We want to find the pressure at which the mean nearest-neighbour distance of ZrNbSi2 (Pmmm) comes to 2.661 Å, to within 0.002 Å, using PBE calculations in CP2K. The calculations can be done at 0, 2.5, 5, 7.5 and 10 GPa and at no other settings.

The first run, at 7.5 GPa, gives 2.643 Å.

Our current value was too low. Physics helps here: pressure usually brings the atoms closer together. That fixes the side of the next setting, 2.5 GPa, and the run there gave 2.662 Å. The value is within the tolerance, and we stopped the search at this point, after two runs in total.